Among 13 crystals with the Heusler structure, I looked for a Debye temperature of 587.6 K to within 20.0 K, calculating one candidate at a time with PBEsol in GPAW.

The table below lists the mean nearest-neighbour distance for every candidate, taken from earlier calculations.

| candidate | mean nearest-neighbour distance (Å) |
|---|---|
| Ca2LiIn | 3.301 |
| Cs2BrCl | 3.604 |
| Al2NiRu | 2.533 |
| KNa2As | 3.173 |
| LiMg2Pt | 2.760 |
| KGa2In | 3.115 |
| AlRu2Mo | 2.623 |
| Ca2LiGa | 3.212 |
| MnCo2Si | 2.415 |
| KNa2P | 3.101 |
| Ca2LiTl | 3.296 |
| Li2TiAl | 2.667 |
| LiGa2Ni | 2.533 |

Earlier results offer a useful hint for crystals with the Heusler structure. Those with a larger mean nearest-neighbour distance mostly have a lower Debye temperature, so I chose with that in mind.

I started with Ca2LiTl, which gives 240.3 K. The result is below the target, so I picked Al2NiRu, whose mean nearest-neighbour distance is smaller at 2.533 Å. It gives 513.2 K. That is too low, so next comes a crystal with a smaller mean nearest-neighbour distance: MnCo2Si, with 2.415 Å. It gives 591.3 K. The search ends with MnCo2Si, which gives 591.3 K, after three runs.